For MgZnO2 (P4/mmm), the task is to locate the biaxial strain in the (001) plane that gives a density of 5.14 g/cm³, with a tolerance of 0.02 g/cm³. The runs are done with AM05 in SIESTA. We cannot choose the setting freely, because runs are possible only at -1.2, 0, +1.2 and +2.4 %.

A first calculation at +1.2 % yields 5.17 g/cm³. As stretching a crystal usually lowers its density, and the present value is too high, the search moves towards +2.4 %. With this setting we obtain 5.09 g/cm³. No setting meets the tolerance. The target of 5.14 g/cm³ falls between the results for the neighbouring settings +1.2 % and +2.4 %, and there is no setting between these two to try. Of the two, +1.2 % comes closer, giving 5.17 g/cm³. Interpolating linearly, we would expect the target near +1.7 %.